The question is which of 9 films with (10-11) faces has a band gap within 0.1 eV of 2.6 eV. PBEsol calculations in Quantum ESPRESSO 7.5 are done for one candidate at a time. From earlier calculations, the mean nearest-neighbour distance of each candidate is known. The values are given in the following table.

| candidate | crystal structure | film | mean nearest-neighbour distance (Å) |
|---|---|---|---|
| Fe3Ni2(10-11) | R-3m | 9.9 Å | 2.363 |
| TiZnO3(10-11) | R-3 | 8.4 Å | 1.856 |
| Li2SnN2(10-11) | P-3m1 | 10.0 Å | 1.996 |
| CdTiO3(10-11) | R-3 | 8.7 Å | 1.907 |
| CdIr4(10-11) | R-3m | 9.5 Å | 2.636 |
| SrCd2Sb2(10-11) | – | 7 Å, Sr at the surface | 2.932 |
| Li3In2(10-11) | R-3m | 11.7 Å | 2.854 |
| SrSb2O6(10-11) | P-31m | 14.0 Å | 2.041 |
| GaInO3(10-11) | R-3 | 8.6 Å | 1.922 |

Among films with (10-11) faces, a larger mean nearest-neighbour distance has mostly gone together with a smaller band gap in earlier results, and the choice was made accordingly.

SrCd2Sb2(10-11) is calculated first. Its band gap is 0.7 eV. The result is too low, so a crystal with a smaller mean nearest-neighbour distance is chosen next: Fe3Ni2(10-11), with 2.363 Å. It gives 0.0 eV. The result for Fe3Ni2(10-11) moved away from the target, against the rule of thumb. The mean nearest-neighbour distance therefore does not determine the result alone. Because the result is too low, TiZnO3(10-11) is calculated next, as its mean nearest-neighbour distance of 1.856 Å is smaller. It gives 2.8 eV. From the last two results, a linear estimate gives roughly 1.892 Å for the mean nearest-neighbour distance. The candidate left that comes nearest is CdTiO3(10-11) (1.907 Å). It gives 2.6 eV. This crystal is therefore the one that was looked for.